**Finding the pressure that gives HfO2 (Pca2_1) a chosen lattice parameter a**

What pressure gives HfO2 (Pca2_1) a lattice parameter a of 5.208 Å, within 0.004 Å? MACE-MPA-0 calculations in MACE provide the answer. The choice is limited to 0, 2.5, 5, 7.5 and 10 GPa, since runs are possible only there.

The search starts at 7.5 GPa, which gives 5.189 Å. The value so far is too low. Since pressure usually shortens the lattice parameters, the next setting is 2.5 GPa, which gives 5.227 Å.

The last two runs, joined by a straight line, point to about 5.0 GPa. At 5 GPa, the nearest available setting, the value is 5.207 Å. This meets the target of 5.208 Å within the tolerance after three runs.